### Progress on adjusting pressure to bring the lattice parameter c of GeO2 (rutile) to a target value

At which pressure does GeO2 (rutile) reach a lattice parameter c of 2.8824 Å, within 0.0008 Å? We settle this with PBEsol calculations done in VASP. The setup allows runs at 0, 2, 4 and 8 GPa only, and nothing in between.

The search begins at 0 GPa, with a result of 2.8869 Å. Our current value was too high. Physics helps here: pressure usually shortens the lattice parameters. That fixes the side of the next setting, 4 GPa, and the run there gave 2.8789 Å. A straight line through the last two runs reaches the target at about 2.2 GPa. The nearest setting available is 2 GPa, and it gives 2.8829 Å. That meets the target of 2.8824 Å within the tolerance, which ends the search after three runs.